Target elastic constant C11 for Rb2KNb3O9 (P3m1): search over share of Nb replaced by Ta

For Rb2KNb3O9 (P3m1), we look for the share of Nb replaced by Ta at which the elastic constant C11 equals 216 GPa to within 3 GPa. Each run uses HSE06 in the unnamed plane-wave code. The available runs cover 0, 33.3, 66.7 and 100 % and no other settings.

Starting from 66.7 %, the calculation returns 238 GPa. Too high, but a single run does not tell us the direction. At 33.3 % the result is 218 GPa. This is within the tolerance, so the search stops here.